## Search for the strain along [1-100] under uniaxial stress that yields a specified volume per atom in ScB2 (P6/mmm)

Runs at different values of the strain along [1-100] under uniaxial stress were performed with PBE in SIESTA 5.4.2 in order to bring the volume per atom of ScB2 (P6/mmm) to 9.93 Å³, within 0.01 Å³. Runs can be carried out at -1.5, -1, -0.5 and 0 % and at no other settings.

The search is started at 0 %, which yields 10.05 Å³. It is known that stretching a crystal usually gives it more volume. With the value so far too high, -0.5 % was therefore calculated next, giving 10.01 Å³.

The straight line through the two latest values crosses the target at roughly -1.50 %. Accordingly, -1.5 % is chosen as the nearest available setting, and 9.94 Å³ is obtained. The result therefore agrees with the target of 9.93 Å³ within the tolerance, so no further runs were made. In total, three runs were required.